**Selecting a crystal from films with (110) faces by its surface energy**

The aim is to find, among 10 films with (110) faces, a crystal with a surface energy of 1.10 J/m², accepted within 0.03 J/m². Each candidate is calculated separately with HSE06, using the unnamed code. Before the search begins, the mean nearest-neighbour distance of each candidate is taken from earlier calculations and listed in the table that follows.

| candidate | crystal structure | film | mean nearest-neighbour distance (Å) |
|---|---|---|---|
| LaNbO4(110) | C2/c | 9.8 Å | 1.935 |
| CdSiP2(110) | I-42d | 14.0 Å | 2.306 |
| AuSbTe(110) | C2/c | 8.4 Å | 2.696 |
| YTaO4(110) | C2/c | 9.5 Å | 1.949 |
| CuBSe2(110) | I-42d | 9.3 Å | 2.111 |
| Pb7Se2S5(110) | C2/m | 8.2 Å | 2.734 |
| NiMoO4(110) | Cmcm | 4.7 Å | 1.809 |
| Mn2As2O7(110) | C2/m | 15.7 Å | 1.756 |
| Ga2GeTe(110) | I-42d | 12.6 Å | 2.515 |
| SiO2(110) | rutile | 8.9 Å | 1.725 |

For films with (110) faces, earlier results indicate that the surface energy is mostly lower where the mean nearest-neighbour distance is larger. The search uses this to decide which candidate to try. Starting with CdSiP2(110), the calculated surface energy is 0.78 J/m². The last result falls short of the target, so YTaO4(110) is calculated next, with a smaller mean nearest-neighbour distance of 1.949 Å. It gives 1.11 J/m². The search is complete after two runs, because this crystal matches the target within the tolerance.